This search targets a mean nearest-neighbour distance of 2.006 Å (within 0.010 Å) for Mg2SnO4 (Pbam), varying the share of Mg replaced by Zn. All runs use PBE in the unnamed code. Runs can be performed at 0, 25, 50, 75 and 100 %, but not at any intermediate setting.

Starting at 0 %, we obtain 2.052 Å. Starting from an extreme setting, the first result came out too high. This leaves the settings on one side only, and the next run, with 25 %, yields 2.037 Å.

Drawing a straight line through the latest two points puts the target near 77 %. At 75 %, the closest setting, the result is 1.978 Å. By a linear estimate the target lies near 51 %. The nearest setting we can use is 50 %, which gives 1.979 Å. No available setting meets the tolerance. The neighbours 25 % and 50 % bracket the target of 2.006 Å, and 50 % comes closest at 1.979 Å. Linear interpolation puts the target near 38 %.

Here is the full list of runs, in the same order as they were made.

| share replaced (%) | mean nearest-neighbour distance (Å) |
|---|---|
| 0 | 2.052 |
| 25 | 2.037 |
| 75 | 1.978 |
| 50 | 1.979 |